# Tuning the uniaxial stress of SrCu2O2 (I4_1/amd) by strain along [001] under uniaxial stress

Target: a uniaxial stress of −2.9 GPa ± 0.3 GPa for SrCu2O2 (I4_1/amd). Parameter varied: strain along [001] under uniaxial stress. Method: optB86b-vdW, VASP. No setting other than -2, -1, +1 and +2 % can be used in the runs.

An initial run at +2 % returns 2.6 GPa. At this stage the result is too high, and more stretching needs more tensile stress. Setting −1 % is therefore run next. It gives −1.4 GPa.

On a linear estimate the target lies at about −2.1 %. Of the settings available, −2 % is nearest. It gives −2.9 GPa. This is within the tolerance, and the search ends.